The Fermi velocity of TiAl2Ag (P4/mmm) depends on the pressure, and the task is to find the setting at which it equals 4.61 ×10⁵ m/s within 0.01 ×10⁵ m/s. All calculations use revPBE in Elk. All structures entering these calculations had previously been relaxed with PBE. The calculations are possible at the settings 0, 1.5, 3, 4.5 and 6 GPa and at no others.

Starting at 0 GPa, the calculation returns 4.49 ×10⁵ m/s. The search began at one of the two extreme settings, and the value obtained there was too low. This leaves only the settings on a single side as options, and 3 GPa was run next. It gave 4.55 ×10⁵ m/s. Drawing a straight line through the last two runs places the target near 6.0 GPa. The closest setting that can be used is 6 GPa, and there the result is 4.61 ×10⁵ m/s. This is close enough to the target to end the search, which took three runs in total.